Calculations with PBEsol in VASP were used to determine at which biaxial strain in the (001) plane the density of NbCoSn (half-Heusler) comes to 8.605 g/cm³, within 0.020 g/cm³. Runs are available at -1.5, -0.75, 0, +0.75 and +1.5 % and at no other settings, which means the setting in question can only be one of these.

At 0 %, the first value obtained is 8.790 g/cm³.

It is known that stretching a crystal usually lowers its density. With the current value too high, this pointed the search toward +1.5 %, and the run there gave 8.609 g/cm³. Since the value is within the tolerance, the search ends at this run, having used two runs in total.